Among 12 crystals that contain magnesium, I'm looking for one whose minimum direct gap comes to 3.4 eV, within 0.2 eV. Method: r2SCAN in GPAW, one candidate per run. These runs start from structures that PBEsol had already relaxed. Here is the known mean atomic mass for every candidate:

```
candidate,mean atomic mass (u)
LaMg2Te3F (P-6m2),84
MgGeN2 (R3m),31
CaMgC2O6 (R-3),18
Mg3Zn2CdSe6 (P3m1),66
MgTa2O6 (P-42_1m),54
SrMgFeH6 (F-43m),19
MgScGaO4 (Imma),29
MgZnSeS (P3m1),50
Mg2SiO4 (spinel),20
MgZn2CdO4 (Pm),41
MgHgS2 (P-4m2),72
Mg6SeS5 (P3m1),32
```

Among crystals that contain magnesium, a higher mean atomic mass has mostly gone with a smaller minimum direct gap in earlier results, so the search uses that as a guide.

Starting with MgScGaO4, the calculated minimum direct gap is 4.1 eV.

That's too high, so next is a crystal with a higher mean atomic mass: MgZn2CdO4, at 41 u. It gives 1.3 eV.

The last two results, joined by a straight line, point to a mean atomic mass of about 32 u. Among the candidates left, Mg6SeS5 is nearest, with 32 u, and gives 3.5 eV.

This result fits, so this crystal is the answer and the search ends.